## Setting the minimum direct gap of Zn3BeTe4 (Cm) with the strain along [001] under uniaxial stress: a worked example

The target is a minimum direct gap of 1.488 eV for Zn3BeTe4 (Cm). A deviation of up to 0.008 eV is acceptable. We change the strain along [001] under uniaxial stress and calculate with PBE in VASP 6.6.1. Only the following settings can be chosen for a run: 0, +1, +2 and +3 %.

At +1 %, the first calculation yields 1.537 eV.
The target is lower than this. With only one run, the direction is unknown. So we also calculate at +2 %, which yields 1.485 eV.
That is what we wanted. The target of 1.488 eV is reached within the tolerance, and the search ends after two runs.